SiGe2Sn (R3m): setting the mean nearest-neighbour distance by adjusting the biaxial strain in the (0001) plane

The question was at which biaxial strain in the (0001) plane the mean nearest-neighbour distance of SiGe2Sn (R3m) reaches 2.473 Å, to within 0.003 Å. I've tried to answer it with PBEsol calculations in Quantum ESPRESSO. The set-up only allows runs at -3, -1.5, 0, +1.5 and +3 %, so I can't check any intermediate values.

A first calculation at 0 % came out at 2.458 Å. So far the value had come out too low. As stretching a crystal usually moves its atoms apart, the sensible next step was +1.5 %, and that run gave 2.472 Å. That falls within the tolerance, so no further runs were needed.